The task is to determine the share of Mg replaced by Be that brings the mean nearest-neighbour distance of MgC2 (rutile) to 1.535 Å ± 0.005 Å, by calculations with r2SCAN+rVV10 in the unnamed code. Results can be obtained at 0, 25, 50, 75 and 100 %, but not at intermediate settings.

The search begins at 75 %, which gives 1.458 Å. A second point is needed, as the first is too low and says nothing about the trend. At 100 % the value is 1.414 Å. By a linear estimate from the two most recent runs, the target lies at about 31 %. At 25 %, the nearest available setting, the result is 1.522 Å. The last step went the right way but not far enough. The next run, at 0 %, gives 1.549 Å. The target of 1.535 Å falls between the results of the neighbouring settings 0 % and 25 %. Both results lie outside the tolerance, so no setting is found. Of the two, 25 % comes closest, with 1.522 Å. Interpolating linearly gives about 13 %.